This search went through 11 crystals of three elements to find one with an effective hole mass of 0.45 mₑ, within 0.08 mₑ, with the effective hole mass obtained for each candidate in turn from GLLB-SC calculations in GPAW. Before these calculations, the structures were relaxed with PBEsol.

Before the search began, we collected the minimum direct gap of each candidate from earlier calculations, as shown in the table.

```
candidate         minimum direct gap (eV)
AlBO3 (R-3c)                         10.1
Ge3SnSe8 (P-4)                        2.5
TaAsO4 (Cmmm)                         2.2
MgSiO3 (R-3)                          9.9
AlGa3P4 (P-43m)                       2.7
YTaO4 (P2_1)                          5.7
Zn3Te2S (I-4m2)                       1.9
Al2GaAs3 (I-4m2)                      2.2
Mg2PI (R-3m)                          3.2
GaCuI4 (I-4)                          3.2
CdHgS2 (P-4m2)                        1.1
```

Earlier results for crystals of three elements showed that those with a larger minimum direct gap mostly had a larger effective hole mass, and this guided the choice of candidates.

The search began with GaCuI4. Its effective hole mass was calculated as 0.66 mₑ. Because the last result was too high, Ge3SnSe8, with a smaller minimum direct gap of 2.5 eV, was calculated next and gave 0.46 mₑ. This crystal met the requirement, and no further candidates were checked.